Tuning the density of Sr2ZrSnO6 (I4/m) by biaxial strain in the (100) plane

For Sr2ZrSnO6 (I4/m), which biaxial strain in the (100) plane gives a density of 5.74 g/cm³ within 0.01 g/cm³? Calculations with MACE-MPA-0 in MACE decide. Only the settings -0.75, 0, +0.75 and +1.5 % are available for calculation.

First run, at 0 %: 5.69 g/cm³.

The value is too low. Given that stretching a crystal usually lowers its density, the appropriate next setting is −0.75 %. The run with −0.75 % gives 5.74 g/cm³.

The target is 5.74 g/cm³, and this result is within the tolerance. Total: two runs.